# Band gap across sheets that contain selenium: search for a target value

Among 9 sheets that contain selenium, we look for a band gap of 1.679 eV, to within 0.070 eV, running r2SCAN+D3(BJ) in GPAW for one candidate after another.

Each candidate's mean nearest-neighbour distance, known from earlier calculations, is shown in the table.

```
candidate                      form  mean nearest-neighbour distance (Å)
GeTeSe                 single layer                                 2.64
HfSeS        turned 180°, Se over S                                 2.58
GaSe           parallel, Se over Ga                                 2.45
GeSe2          parallel, Se over Se                                 2.55
Ga2In2Se3S                 2 layers                                 2.51
W3MoSeS7               single layer                                 2.41
SnSe2                      4 layers                                 2.71
SnSeS       turned 180°, Se over Se                                 2.63
Mo2SeS3                single layer                                 2.42
```

Earlier results for sheets that contain selenium show that those with a larger mean nearest-neighbour distance mostly have a smaller band gap. This guides the choice.

1. A first calculation, for GaSe, returns 2.086 eV.
2. That is too high, so a crystal with a larger mean nearest-neighbour distance is next: GeSe2, whose mean nearest-neighbour distance is 2.55 Å. It gives 0.164 eV.
3. With the value too low, Ga2In2Se3S is tried next for its smaller mean nearest-neighbour distance of 2.51 Å. Result: 1.631 eV.

This is the crystal that was looked for. It meets 1.679 eV, and the search needed three runs.